This section searches 9 crystals that contain lead for a maximum zone-centre phonon frequency without LO shift of 627.0 cm⁻¹, within 20.0 cm⁻¹. Calculations are done individually with UPET 0.3.1, using PET-OMAD-S.

Values of volume per atom for each candidate, from earlier calculations, are listed below.

| candidate | volume per atom (Å³) |
|---|---|
| PbSb2O6 (P-31m) | 14.7 |
| HgPbTe2 (P6_3mc) | 39.9 |
| Pb3SbP (Pmm2) | 33.6 |
| HfPdPb (half-Heusler) | 21.5 |
| CdPbSe2 (P4/mmm) | 25.5 |
| SnPb4Te5 (I4/mmm) | 33.0 |
| Cs2SnPbI6 (P4/m) | 45.9 |
| Ba2PbO4 (I4/mmm) | 17.6 |
| La2Cu2SnPb (P-6m2) | 24.1 |

Among crystals that contain lead, a larger volume per atom has mostly been found together with a lower maximum zone-centre phonon frequency without LO shift in earlier results. This trend is used to select candidates.

Cs2SnPbI6 is calculated first and gives 109.5 cm⁻¹. Since the value is below the target, Ba2PbO4 is chosen next for its smaller volume per atom of 17.6 Å³. It yields 547.7 cm⁻¹. Below target. Next is PbSb2O6, with a smaller volume per atom (14.7 Å³). Result: 618.8 cm⁻¹. This is the required crystal. The search is complete after three runs.